# Density of states near the Fermi level of VO2 (P4_2/mnm) as a function of thickness of a film with (100) faces

We asked at which thickness of a film with (100) faces the density of states near the Fermi level of VO2 (P4_2/mnm) reaches 0.469 states/eV per atom, to within 0.003 states/eV per atom, and answered this with PBEsol calculations in Quantum ESPRESSO. Only the settings 4.5, 6.8, 9.1 and 11.3 Å are accessible in these calculations.

The search begins at 6.8 Å, with a result of 0.463 states/eV per atom. The value is below the target. Since one run alone cannot tell us which way to go, we tried 11.3 Å next and obtained 0.485 states/eV per atom.

The results at 6.8 Å and 11.3 Å bracket the target. A run at 9.1 Å, in between, yields 0.470 states/eV per atom. That result lies within the tolerance, so the search stops after three runs.